The biaxial strain in the (110) plane needed for a set volume per atom of SnO2 (rutile)

At which biaxial strain in the (110) plane does the volume per atom of SnO2 (rutile) reach 12.546 Å³, within 0.050 Å³? Answered by rigid-ion Morse calculations in LAMMPS. Settings other than 0, +1.2, +2.4 and +3.6 % cannot be run.

First run at 0 %: 11.967 Å³.

So far the value is too low. It is known that stretching a crystal usually gives it more volume, so the next run uses +2.4 % and gives 12.422 Å³.

By a linear estimate the target lies at about +3.1 %. Next run at +3.6 %, the nearest setting: 12.656 Å³.

+2.4 % and +3.6 % are neighbouring settings, and the target of 12.546 Å³ falls between their results, yet neither result is within tolerance. The search ends without a match. The closest result is 12.656 Å³, for +3.6 %. Linear interpolation puts the target at about +3.0 %.

The table lists each run in sequence.

\begin{tabular}{lr}
\hline
strain (\%) & volume per atom (Å³) \\
\hline
0 & 11.967 \\
2.4 & 12.422 \\
3.6 & 12.656 \\
\hline
\end{tabular}